Among 11 crystals that contain fluorine, we search for one whose volume per atom equals 15.825 Å³ to within 0.300 Å³. Each candidate is calculated in turn with SevenNet-0 in SevenNet 0.13.0. The table below lists the mean atomic mass of each candidate, which is already known.

```
candidate                  mean atomic mass (u)
Li2AgF6 (P-42_1m)                         26.19
MgZnGa4N4F4 (F-43m)                       35.76
TaO2F (P4_2/mmc)                          57.99
RbHgCO3F (P-6m2)                          52.15
PtPbF6 (R-3m)                             64.53
MgCuNF (P3m1)                             30.21
GaF3 (R-3c)                               31.68
Cu2AgF4 (Cmmm)                            44.42
K2TeBrF6 (Fm-3m)                          39.97
BaZnPF (P4/nmm)                           63.17
RbZnF3 (cubic perovskite)                 41.57
```

Within crystals that contain fluorine, earlier results link a higher mean atomic mass to a larger volume per atom in most cases, which offers a guide for the search.

Starting with GaF3, we obtain a volume per atom of 12.545 Å³.

This is too low, so a crystal with a higher mean atomic mass is chosen next: RbZnF3, with a mean atomic mass of 41.57 u. It gives 14.702 Å³.

A linear estimate from the last two results suggests a mean atomic mass near 46.72 u. The closest remaining candidate is Cu2AgF4, with 44.42 u, which yields 14.305 Å³.

For Cu2AgF4, the value moved the wrong way despite its mean atomic mass, which shows that other factors play a part. The search goes on. Since the value is too low, we move to a crystal with a higher mean atomic mass, namely RbHgCO3F at 52.15 u. Its result is 15.909 Å³.

The search thus ends with this crystal, which matches the target of 15.825 Å³ within the tolerance. In total it took four runs.